The aim is the number of layers that brings the ionisation energy of MoSeS (Pnma) to 5.220 eV, within 0.010 eV. Calculations with LDA in CP2K 2026.2 answer this. Prior to these calculations, the structures were relaxed with r2SCAN+D3(BJ). Runs exist for 1, 2, 3 and 4 layers and for no other setting.

A first run at 2 layers gives 5.305 eV. This is too high, and one run does not show which way to go, so a second run is made at 4 layers. It gives 5.188 eV. Since the target falls between the results at 2 layers and 4 layers, we run at 3 layers, which lies between them, and obtain 5.215 eV. The result matches the target of 5.220 eV within tolerance, and no further runs are needed.